Suppose we need RbYS2 (R-3m) with a c-axis lattice thermal conductivity at 300 K of 4.3 W/(m K), within 0.1 W/(m K). Which pressure achieves this? Calculations with PET-OMAD-S in UPET 0.3.1 will tell. Calculations are available only at the following settings: 0, 0.5, 1 and 2 GPa.

The first run, at 1 GPa, gives 3.6 W/(m K). Because the result is too low and one run gives no direction, we add a run at 0.5 GPa, which yields 3.3 W/(m K). The linear estimate from the last two runs is about 2.17 GPa. Taking the nearest setting, 2 GPa, we find 4.3 W/(m K). With this result inside the tolerance, the search ends after three runs.